It was to be determined at which biaxial strain in the (010) plane the mean nearest-neighbour distance of Sc4AlN5 (Immm) comes to 2.1755 Å within 0.0010 Å. Calculations were performed with UPET 0.3.1 at the PET-MAD-S 1.6 level. No runs can be carried out except at 0, +0.8, +1.6 and +2.4 %.

Initially, +2.4 % was used, and 2.1847 Å was obtained. So far the result is too high. It is known that stretching a crystal usually moves its atoms apart. Accordingly, +1.6 % is chosen as the next setting, and 2.1817 Å is obtained.

According to a straight line through the last two runs, the target lies at about −0.05 %. The closest setting available, 0 %, gave 2.1629 Å. Drawing a straight line through the last two points yields about +1.07 % for the target. The next run was therefore performed at +0.8 %, giving 2.1752 Å. The tolerance is met, and the search is concluded with four runs in total.